Pressure as a control parameter for the lattice parameter c of NbMoN2 (P3m1)

The lattice parameter c of NbMoN2 (P3m1) was calculated with MACE 0.3.16 at the MACE-MPA-0 level for several values of the pressure, until a value of 5.9443 Å was reached within 0.0030 Å. No runs are possible at settings other than 0, 2, 4 and 8 GPa.

The search was started at 0 GPa, where 5.9816 Å was found. The value obtained so far was too high. Since pressure usually shortens the lattice parameters, the search moved to 2 GPa, which gave 5.9631 Å. A straight line through the last two runs reaches the target at about 4.0 GPa. The nearest available setting, 4 GPa, gave 5.9457 Å. Agreement within the tolerance was thereby reached after three runs, and the search was ended.